Finding a crystal of a chosen maximum zone-centre phonon frequency without LO shift among crystals of three elements

Sought: which of 15 crystals of three elements has a maximum zone-centre phonon frequency without LO shift of 490 cm⁻¹, within 30 cm⁻¹. The maximum zone-centre phonon frequency without LO shift is calculated with r2SCAN+D3(BJ) in the unnamed code, one candidate at a time.

The candidates and their mean nearest-neighbour distance, taken from earlier calculations:

| candidate | structure | mean nearest-neighbour distance (Å) |
|---|---|---|
| Sc2VN3 | P-3m1 | 2.15 |
| Ti3SeS5 | R3 | 2.43 |
| RbTaO3 | cubic perovskite | 2.18 |
| Zn2SeS | P3m1 | 2.35 |
| BiTeBr | Pnma | 3.00 |
| BiTeI | P3m1 | 3.12 |
| Ga3AsP2 | P3m1 | 2.36 |
| H3C4N | P-1 | 1.15 |
| Ca2Al2Se5 | P-3m1 | 2.52 |
| WMo3Se8 | P-6m2 | 2.53 |
| SnSeS | P3m1 | 2.63 |
| TaBO4 | I4_1/amd | 1.56 |
| LiTaO2 | P6_3/mmc | 2.10 |
| AlAgSe2 | P3m1 | 2.53 |
| Au5HCl4 | I4/mmm | 2.19 |

The choice was guided by earlier results for crystals of three elements: where the mean nearest-neighbour distance is larger, the maximum zone-centre phonon frequency without LO shift is mostly lower.

For Zn2SeS, taken first, the maximum zone-centre phonon frequency without LO shift is 339 cm⁻¹. Below target, so the next candidate has a smaller mean nearest-neighbour distance: Au5HCl4 at 2.19 Å, giving 226 cm⁻¹. Against the rule of thumb, Au5HCl4 moved the result away from the target. Clearly the mean nearest-neighbour distance is not the only factor, and the search goes on. To bring the result up, LiTaO2 is calculated next, with a smaller mean nearest-neighbour distance of 2.10 Å. It gives 705 cm⁻¹. To bring the result down, RbTaO3 is calculated next, with a larger mean nearest-neighbour distance of 2.18 Å. It gives 494 cm⁻¹. The target of 490 cm⁻¹ is met by this crystal. The search is complete after four runs.